Searching over biaxial strain in the (0001) plane for a target in-plane stress in MgCdSiGeO6 (R3)

For MgCdSiGeO6 (R3), we look for the biaxial strain in the (0001) plane that gives an in-plane stress of -8.245 GPa (within 1.000 GPa). Calculations with PET-MAD-S 1.6 in UPET will tell us. Runs are possible at -3, -1.5, +1.5 and +3 %, and at no other setting.

Our starting point is +3 %. There the value is 13.251 GPa.

Physics tells us that more stretching needs more tensile stress. The value is too high, so we step to -1.5 %. The result is -7.625 GPa. This is close enough to the target of -8.245 GPa. We stop here.